To establish the pressure that gives HfN (rock salt) a lattice parameter a of 4.4900 Å (tolerance 0.0030 Å), a series of PBEsol calculations was performed with GPAW. Runs are available at 0, 3, 6 and 12 GPa and at no other settings.

An initial calculation at 12 GPa returned 4.4503 Å. The value obtained so far was too low. Since pressure usually shortens the lattice parameters, the next run used 3 GPa, which gave 4.4918 Å. With this value inside the tolerance, the search was concluded.